At what shear strain between [0001] and [11-20] does SiC (R3m) arrive at a band gap of 1.74 eV, give or take 0.01 eV? The search below answers this with PBEsol calculations in SIESTA. Because runs can only be performed at 0, +0.75, +1.5 and +2.25 %, the question comes down to choosing among these settings.

To begin with, a run at 0 % gives 1.83 eV. The search began at the edge of the range, where the result turned out too high. That narrowed the options to settings on one side only, and the following run, with +0.75 %, gives 1.79 eV. Fitting a straight line to the last two points puts the target near +1.69 %. At +1.5 %, the nearest setting available, the result is 1.74 eV. That is within the tolerance, so the search ends there, after three runs.